The goal is an effective electron mass of 1.286 mₑ, to within 0.050 mₑ, among 12 crystals that contain aluminium. Candidates are calculated one after another with vdW-DF-C09 in SIESTA. All crystal structures had been relaxed with r2SCAN before these calculations. Earlier calculations give the following band gaps for the candidates.

```json
[
  {"candidate": "ZrAl2PbO6 (R32)", "band gap (eV)": 2.080},
  {"candidate": "Y2Sc2AlInN6 (Cm)", "band gap (eV)": 0.766},
  {"candidate": "Al8Sb3As2P3 (Pm)", "band gap (eV)": 0.636},
  {"candidate": "Y2ScAl2InN6 (C2/m)", "band gap (eV)": 0.980},
  {"candidate": "Al7InSb3As2P3 (Pm)", "band gap (eV)": 0.507},
  {"candidate": "BaZrAl2O6 (R32)", "band gap (eV)": 3.006},
  {"candidate": "CaZrAl2O6 (R32)", "band gap (eV)": 3.657},
  {"candidate": "Al3InAs4 (Amm2)", "band gap (eV)": 1.252},
  {"candidate": "Al3Ga3In2As8 (C2)", "band gap (eV)": 0.538},
  {"candidate": "Al5GaIn2As8 (Imm2)", "band gap (eV)": 0.795},
  {"candidate": "SrZrAl2O6 (R32)", "band gap (eV)": 3.451},
  {"candidate": "Y2Al3InN6 (C2/m)", "band gap (eV)": 1.347}
]
```

Earlier results for crystals that contain aluminium show that those with a larger band gap mostly have a larger effective electron mass. This guides the choice of candidates.

We start with Y2Al3InN6 and obtain 0.399 mₑ. The value falls short of the target, so the next candidate has a larger band gap. BaZrAl2O6, at 3.006 eV, gives 1.437 mₑ. Since that is too high, ZrAl2PbO6, with a smaller band gap of 2.080 eV, is next. Result: 1.315 mₑ. This crystal matches the target value 1.286 mₑ, so the search stops after three runs.